The question addressed here is at which biaxial strain in the (11-20) plane the minimum direct gap of MgPbSeS (R3m) equals 1.580 eV to within 0.006 eV. Calculations with HSE06@PBE in GPAW are used to answer it. Geometries were taken from a prior relaxation with PBE. The available runs are restricted to the settings -2.4, -1.6, -0.8 and 0 %.

At 0 %, the first run yields 1.663 eV. Because the initial run was made at the extreme setting and its value was too high, the search could continue in one direction only. At -1.6 % the value is 1.583 eV. The result agrees with the target of 1.580 eV within the tolerance, so no further run is needed.